**A target substitution energy among oxygen-doped crystals**

Which of 10 oxygen-doped crystals has a substitution energy of -1.528 eV, within 0.100 eV? Candidates are calculated one at a time with PBEsol using VASP 6.6.1.

The table below lists the distance to the site's neighbours of each candidate. These values come from earlier calculations.

| candidate | crystal structure | defect | mean distance to neighbours (Å) |
|---|---|---|---|
| V2N | P-31m | O-doped, cell of 27 atoms | 1.9972 |
| Ti8CN3 | P-4m2 | O-doped, cell of 24 atoms | 2.0785 |
| ZrHf5N6 | P2/m | O-doped, cell of 24 atoms | 2.3077 |
| YSc7N8 | P2/m | O-doped, cell of 32 atoms | 2.2801 |
| Si3Sn3N8 | P-6 | O-doped, cell of 28 atoms | 1.8117 |
| MoB2 | P6/mmm | O-doped, cell of 24 atoms | 1.7534 |
| GaAl3N4 | Pm | O-doped, cell of 32 atoms | 1.9808 |
| AlN | P6_3/mmc | O-doped, cell of 48 atoms | 2.0369 |
| Sc4In3N7 | C2/m | O-doped, cell of 28 atoms | 2.3287 |
| Sc5AlN6 | P2/m | O-doped, cell of 24 atoms | 2.2450 |

Among oxygen-doped crystals, a larger distance to the site's neighbours usually goes with a lower substitution energy. The search uses this to pick the next candidate. The search starts with O-doped AlN. The result is 0.271 eV. This lies above the target. Next is O-doped YSc7N8, whose distance to the site's neighbours is larger, at 2.2801 Å. Its result is -3.200 eV. The value is too low. The next crystal, O-doped Ti8CN3, has a smaller distance to the site's neighbours of 2.0785 Å. The result is -1.552 eV. O-doped Ti8CN3 meets the target with -1.552 eV.